# A target Debye temperature among crystals of space group P6/mmm that contain copper

The question is which of 10 crystals of space group P6/mmm that contain copper has a Debye temperature of 208.2 K to within 7.0 K. The Debye temperature is obtained candidate by candidate from PBEsol calculations in the unnamed plane-wave code. Earlier calculations provide the volume per atom for each of the candidates, which we collect in the table below.

| candidate | volume per atom (Å³) |
|---|---|
| Nb4Cu3 | 14.87 |
| ThCu2 | 18.53 |
| TaCu2 | 13.32 |
| TiCu2 | 12.76 |
| Cu2Mo | 12.59 |
| Ta4Cu3 | 14.88 |
| Cu3W4 | 13.70 |
| LaCu2 | 19.77 |
| Ni3CuSn2 | 15.67 |
| MgCu2 | 13.87 |

Within crystals of space group P6/mmm that contain copper, those with a larger volume per atom have in earlier results mostly shown a lower Debye temperature, so the volume per atom serves as a guide when choosing among the candidates. Nb4Cu3 is calculated first, and its Debye temperature is 391.8 K. Since the result is above the target, we turn to a crystal with a larger volume per atom, namely LaCu2 (19.77 Å³). It gives 204.4 K. This is the crystal we were looking for, so the search ends here after two runs.